We calculate the minimum direct gap of 12 films with (010) faces one by one with PBEsol in the unnamed plane-wave code until one reaches 0.85 eV within 0.05 eV.

Earlier calculations give the mean nearest-neighbour distance for each candidate, as the table lists.

```
candidate          crystal structure    film  mean nearest-neighbour distance (Å)
Al3InAs4(010)                     Cm   6.1 Å                                 2.46
BaZnF4(010)                   Cmc2_1  14.6 Å                                 2.10
CdPbAsP(010)                      Cc   4.3 Å                                 2.54
Al2GaInSbAs3(010)                 Cm  10.4 Å                                 2.49
Mg2Zn3Te5(010)                   R3m   8.7 Å                                 2.63
TlAgSe(010)                     Pnma  11.5 Å                                 2.74
Ga2InAsP2(010)                  Imm2  12.0 Å                                 2.40
BaSrZn2S2O2(010)                Amm2   5.8 Å                                 2.18
AlGaIn2P4(010)                    Cm   8.0 Å                                 2.39
Zn4CdTeSe4(010)                 Imm2   8.2 Å                                 2.44
CdGeN2(010)                   Pna2_1  13.7 Å                                 1.93
ZnBe2CdTe3Se(010)                 Cm   8.2 Å                                 2.37
```

Earlier results for films with (010) faces show that those with a larger mean nearest-neighbour distance mostly have a smaller minimum direct gap, and this guides the choice.

For Mg2Zn3Te5(010), the first candidate, we get 2.18 eV.

The result is too high, so we move to a crystal with a larger mean nearest-neighbour distance: TlAgSe(010), with 2.74 Å. It gives 0.88 eV.

With this result the crystal matches 0.85 eV, and the search stops after two runs.